## Adjustment of biaxial strain in the (010) plane to set the density of Cu5Pd (C2/m)

This section finds, by MEAM calculations in LAMMPS, the biaxial strain in the (010) plane at which the density of Cu5Pd (C2/m) comes within 0.010 g/cm³ of 9.570 g/cm³. Calculations are available only at -0.8, 0, +0.8 and +1.6 %.

Starting at 0 %, the value obtained is 9.736 g/cm³. It is known that stretching a crystal usually lowers its density. As the value so far is too high, the search continued with +1.6 %. The result was 9.572 g/cm³. This satisfies the tolerance for the target value 9.570 g/cm³, and the search ends after two runs.